To find the biaxial strain in the (11-20) plane at which Li8HfO6 (R-3) had a minimum direct gap of 5.63 eV, within 0.02 eV, a series of PBE calculations was run in VASP 6.6.1. These calculations were based on structures that had earlier been relaxed with PBEsol. Only the settings -2.4, -1.2, 0, +1.2 and +2.4 % were available for the runs.

Starting at 0 %, the first result was 5.76 eV.

The value lay above the target, but one run did not indicate the direction of change. A second run at +2.4 % gave 5.44 eV.

A linear estimate from the last two runs put the target at about +1.0 %, so the next run was made at the nearest available setting, +1.2 %. It gave 5.64 eV.

That value was close enough to 5.63 eV, and no further runs were made. In total the search took three runs.